Which of 15 crystals of space group P2 has a formation energy of -0.5491 eV/atom, within 0.0800 eV/atom? To answer this, the formation energy is calculated with PBEsol in the unnamed code for one candidate after another.

The following table gives the volume per atom of the candidates, based on earlier calculations.

```
candidate    volume per atom (Å³)
ZrTaMoSi6                   14.52
Na6WSnO8                    12.26
Ta3Mo3CN5                   10.32
Al2Ga2Sb2PN                 21.00
Hf3SnO8                     12.09
Na6WGeO8                    11.77
Sn2Sb                       27.31
SiCO4                        9.55
SnCO4                       10.64
Na6WSiO8                    11.72
Mg6CoNi2                    16.62
Ta3Mo3C4N2                  10.52
Na6WPbO8                    12.62
InSn2                       26.69
Ge7SnSb4                    22.34
```

The selection is guided by a trend seen in earlier results for crystals of space group P2: a larger volume per atom mostly comes with a higher formation energy. The search begins with Al2Ga2Sb2PN. Its formation energy is -0.1374 eV/atom. That is too high. A candidate with a smaller volume per atom is needed, so Mg6CoNi2 (16.62 Å³) comes next and gives -0.0568 eV/atom. Contrary to the rule of thumb, Mg6CoNi2 moved the result further from the target. This shows that the volume per atom is not all that matters. We continue. Since the value is too high, the next choice is Na6WPbO8, with a smaller volume per atom of 12.62 Å³. The result is -1.7363 eV/atom. A linear estimate from the last two results places the target near a volume per atom of 15.45 Å³. The closest remaining candidate is ZrTaMoSi6 (14.52 Å³), which gives -0.5863 eV/atom. This crystal meets the requirement, and the search ends here.